**Searching over the pressure for a wanted lattice parameter c of Ti (P6/mmm)**

We vary the pressure for Ti (P6/mmm). The goal is a lattice parameter c of 2.758 Å, within 0.004 Å. The calculations use PBEsol in VASP. The runs are limited to 0, 3, 6 and 12 GPa.

The first run is at 0 GPa. It gives 2.796 Å. So far the result is too high. Since pressure usually shortens the lattice parameters, we move to 3 GPa. The result is 2.776 Å.

A linear estimate from the last two runs points to about 5.7 GPa. We take the nearest setting, 6 GPa. The result is 2.757 Å. This result matches 2.758 Å within the tolerance. So the search is complete.